### Adjusting the ionisation energy of Al2BAs3 (Imm2) by varying the thickness of a film with (010) faces

We look for the thickness of a film with (010) faces that brings the ionisation energy of Al2BAs3 (Imm2) to 4.743 eV within 0.008 eV, calculating with LAK in VASP. All calculations start from structures that were relaxed earlier with HSE06. The possible settings for a run are limited to 5.7, 11.4, 17.1 and 22.8 Å, so the answer has to be found among these values.

At 17.1 Å, the starting point, the calculation gives 4.890 eV. Since the result is too high and the direction of change is not yet known, a second setting, 11.4 Å, is tested. It gives 4.883 eV. The direction was right and the step too short, so 5.7 Å is tried next and yields 4.747 eV. This value satisfies the tolerance, so the protocol stops at this point.

For reference, every run from the steps above is collected here in the order it was made.

```
thickness (Å)  ionisation energy (eV)
17.1                            4.890
11.4                            4.883
5.7                             4.747
```